At which strain along [0001] under uniaxial stress does the uniaxial stress of Si3Ge5Sn2 (R3m) reach −0.8 GPa, within 0.2 GPa? Calculations with GFN1-xTB in tblite 0.8.0 answer this. Only the settings -1.5, -0.75, +0.75 and +1.5 % are available for calculation.

We start at +0.75 % and obtain 0.8 GPa. The current value is too high. It is known that more stretching needs more tensile stress, so the search shifts to −1.5 % and finds −1.6 GPa. A linear estimate from the last two results points to about −0.75 %. We run the closest setting, −0.75 %, and get −0.8 GPa. That meets the target of −0.8 GPa within the tolerance, so no further runs are needed.